This search varies the strain along [110] under uniaxial stress for PbTiO3 (P4mm). The target uniaxial stress is 1.017 GPa, within 0.200 GPa. Each run is a calculation with PET-OMat-S+D3(BJ) in UPET. Runs are possible only at -1.6, -0.8, +0.8 and +1.6 %.

At +1.6 %, the first run gives 2.315 GPa. The value is too high. We know that more stretching needs more tensile stress. So we move to +0.8 %. The result is 0.984 GPa. The target 1.017 GPa is met within the tolerance. The search ends here. Interpolation between the runs puts exactly 1.017 GPa at about +0.820 %.